The volume per atom of In4SbP3 (P-43m) is to be brought to 30.2 Å³, within 0.1 Å³, by choosing the share of P replaced by As. r2SCAN calculations in VASP are used. Runs can be made at 0, 33.3, 66.7 and 100 % only.

The first run is made at 66.7 %. The result is 29.4 Å³.
The value is below the target. The direction is not yet known, so a second run follows at 33.3 %. The result is 28.6 Å³.
The step went the wrong way. At 100 %, on the other side, the value is 30.2 Å³.
The value is within the tolerance of the target, so the search stopped.

A full list of the runs follows. The table keeps the order in which they were made.

```
share replaced (%)  volume per atom (Å³)
66.7                                29.4
33.3                                28.6
100                                 30.2
```